Sought: a crystal among 8 crystals that contain nitrogen whose minimum direct gap is 3.036 eV, within 0.100 eV. The minimum direct gap is obtained with r2SCAN in the unnamed plane-wave code, for one candidate at a time. All calculations were performed on structures previously relaxed with rVV10. Known values of the mean atomic mass for the candidates are given in the following table.

| candidate | structure | mean atomic mass (u) |
|---|---|---|
| AlB2SbN2 | Cm | 33.1 |
| AlBN2 | C2/m | 16.5 |
| GaN | P6_3/mmc | 41.9 |
| BSbN2 | C2/m | 40.1 |
| GaB3P2N2 | Pmm2 | 24.0 |
| InBN2 | C2/m | 38.4 |
| AlB3As2N2 | Pmm2 | 29.7 |
| BN | P6_3/mmc | 12.4 |

A trend known from earlier results for crystals that contain nitrogen was used: a higher mean atomic mass mostly goes with a smaller minimum direct gap.

The search begins with AlB3As2N2, which gives 1.287 eV. A crystal with a lower mean atomic mass is required, as the last value is too low. AlBN2, whose mean atomic mass is 16.5 u, yields 3.403 eV. With the result too high, GaB3P2N2 is taken next, as its mean atomic mass of 24.0 u is higher. It gives 1.663 eV. Outcome of the search: no match found. The interval from 16.5 u to 24.0 u in mean atomic mass was pointed to by the data and by the selection rule, and no untried candidate is located there. The closest value, 3.403 eV, belongs to AlBN2.